# Choosing among crystals of four elements to match a set volume per atom

This page records a search among 12 crystals of four elements for a volume per atom of 24.346 Å³, with a tolerance of 0.500 Å³. Each candidate is calculated in turn with MACE-MPA-0 in MACE.

The mean atomic mass of all candidates is already available, as shown in the following table.

| candidate | structure | mean atomic mass (u) |
|---|---|---|
| Ca2ScBiO6 | P4/mmm | 43.01 |
| RbLaZr2O6 | Amm2 | 50.28 |
| La2HfTe2N2 | P-6m2 | 105.65 |
| LiInTeSe | P3m1 | 82.08 |
| KMgBO3 | P6_3/mmc | 20.37 |
| ScTi2AgO6 | I-42m | 34.46 |
| PdPt2IrSi4 | Pm | 100.14 |
| ZrHfV2Si4 | Pmm2 | 60.49 |
| KHf2BiSe6 | P4/mmm | 107.89 |
| Ga3InAsP3 | Cm | 61.48 |
| TiMoSiC | P6_3mc | 45.98 |
| Sr2CaWO6 | Fm-3m | 49.52 |

Among crystals of four elements, a higher mean atomic mass has mostly gone with a larger volume per atom in earlier results. We use this to choose the next candidate.

1. The first candidate is Ga3InAsP3, and its volume per atom comes out as 22.926 Å³.
2. The value falls short of the target, which points to a higher mean atomic mass. The next candidate is LiInTeSe, with 82.08 u, giving 24.689 Å³.

This is the crystal in question, found after two runs.